**Searching crystals that contain iron for a target Debye temperature**

Among 12 crystals that contain iron, one with a Debye temperature of 476.2 K to within 20.0 K is sought. Each candidate in turn is calculated with PET-OMat-S in UPET. The mean nearest-neighbour distance of every candidate is known from previous calculations and is collected in the following table.

\begin{tabular}{lrr}
\hline
candidate & structure & mean nearest-neighbour distance (Å) \\
\hline
Fe2Ni4PtIr & Pmm2 & 2.5216 \\
Hf3NbFe8 & P3m1 & 2.5626 \\
FeCoNi2 & Pmm2 & 2.4824 \\
Fe3Co5 & Pmm2 & 2.4053 \\
FeCo2Pd & P-6m2 & 2.5088 \\
FeCo3Si3Ge & R3 & 2.3155 \\
MnFe & CsCl type & 2.4329 \\
Fe2CoNiB4 & Pm & 1.9562 \\
FeCoB2 & Amm2 & 1.9685 \\
ScFe3B2 & P6/mmm & 2.2043 \\
Ti2VFe3 & P-3m1 & 2.5053 \\
FeNiAs4 & R-3m & 2.4825 \\
\hline
\end{tabular}

The choice of candidates rests on earlier results for crystals that contain iron: in these, a larger mean nearest-neighbour distance usually comes with a lower Debye temperature. FeNiAs4 is taken first, with a result of 288.0 K. To raise the value, a crystal with a smaller mean nearest-neighbour distance is needed. FeCo3Si3Ge, with 2.3155 Å, gives 563.0 K. The last two results, joined by a straight line, point to a mean nearest-neighbour distance of about 2.3682 Å. The next candidate is Fe3Co5, whose mean nearest-neighbour distance of 2.4053 Å comes closest, and it gives 587.4 K. The result for Fe3Co5 moved away from the target, against the rule of thumb, so the mean nearest-neighbour distance is not all that counts. The search goes on. Since the value is too high, FeCoNi2 is chosen next for its larger mean nearest-neighbour distance of 2.4824 Å. It yields 445.8 K. A straight line through the last two results puts the target at a mean nearest-neighbour distance of about 2.4658 Å. Among the crystals left, MnFe comes nearest, with 2.4329 Å, and it gives 466.9 K. The result agrees with 476.2 K within the tolerance, which identifies this crystal as the one sought.